Searching crystals that contain magnesium for a wanted effective hole mass

Target: an effective hole mass of 0.5 mₑ, within 0.1 mₑ, among 11 crystals that contain magnesium. Each candidate is calculated separately with r2SCAN in the unnamed code. All structures come from an earlier relaxation with PBE.

Here is the band gap for each candidate, taken from earlier calculations.

| candidate | structure | band gap (eV) |
|---|---|---|
| MgZn4CdO6 | P3m1 | 0.76 |
| Mg2Zn2Si4P5N3 | P1 | 1.45 |
| MgSnBi2O6 | Cm | 3.17 |
| MgZnCdHgSe4 | Aem2 | 1.07 |
| Mg4Ti2SiGeO12 | R3 | 3.71 |
| MgZn2Cd3O6 | P3m1 | 0.64 |
| Mg4ZnO5 | R-3m | 3.96 |
| Mg4Cd3O7 | R-3m | 1.22 |
| Mg4Zn3O7 | R-3m | 2.46 |
| MgZn5O6 | P3m1 | 1.42 |
| BaMgSeO | Pm | 2.42 |

The choice leans on earlier results for crystals that contain magnesium, where a larger band gap has mostly meant a larger effective hole mass.

The first run is for Mg4ZnO5: 1.2 mₑ.

That's too high, so next is a crystal with a smaller band gap: BaMgSeO, at 2.42 eV. It gives 0.8 mₑ.

The last two results, joined by a straight line, point to a band gap of about 1.26 eV. Among the candidates left, Mg4Cd3O7 is nearest, with 1.22 eV, and gives 1.2 mₑ.

Against the rule of thumb, Mg4Cd3O7 moved away from the target. Band gap is a guide, not the whole story. Since the value exceeds the target, we move to a smaller band gap and take MgZn2Cd3O6, whose band gap is 0.64 eV. The result is 0.5 mₑ.

That matches the target of 0.5 mₑ, and the search is done after four runs.